## HfPtS4 (P2/m): biaxial strain in the (100) plane needed for a given in-plane stress

Looking for the biaxial strain in the (100) plane that gives HfPtS4 (P2/m) an in-plane stress of 1.642 GPa (within 0.200 GPa). Using r2SCAN+D3(BJ) in VASP. We can compute at -1.5, -0.75, +0.75 and +1.5 % and at no other settings.

First run at +1.5 %: 2.305 GPa. So far the value is too high. We know that more stretching needs more tensile stress. That points to -0.75 %, which gives -1.227 GPa.

From a straight line through the last two results: about +1.08 %. Nearest setting, +0.75 %, gives 1.175 GPa. +0.75 % and +1.5 % are neighbours, and the target of 1.642 GPa falls between their results. Neither is close enough. The search ends without a match. Best is +0.75 %, at 1.175 GPa. Linear interpolation gives about +1.06 % for the target.